At which pressure does the density of Ru (hcp) reach 12.602 g/cm³, to within 0.020 g/cm³? Calculations with PBE in GPAW 26.7.0 answer the question. The available runs cover 0, 2.5, 5, 7.5 and 10 GPa and nothing in between.

The first run, at 0 GPa, gives 12.227 g/cm³.

The value so far is too low. Since pressure raises the density, the next setting to try is 5 GPa, which gives 12.419 g/cm³.

A linear estimate from the last two results points to about 9.8 GPa. We run the nearest available setting, 10 GPa, and get 12.601 g/cm³.

This result falls inside the tolerance, and the search stops here.